Finding the pressure that gives Zn2SeS (P3m1) the wanted volume per atom

The task was to determine the pressure that brings the volume per atom of Zn2SeS (P3m1) to 21.43 Å³ within 0.02 Å³. I used Stillinger-Weber in LAMMPS for this. The calculations can only be carried out at 0, 0.5, 1, 1.5 and 2 GPa, so the answer is limited to these settings.

I began at 1 GPa, which gave 21.18 Å³.
With the result too low, I relied on the fact that pressure lowers the volume per atom. That points towards 0 GPa, which gave 21.42 Å³.
As this is within the tolerance, no further runs were needed. The search took two runs in total.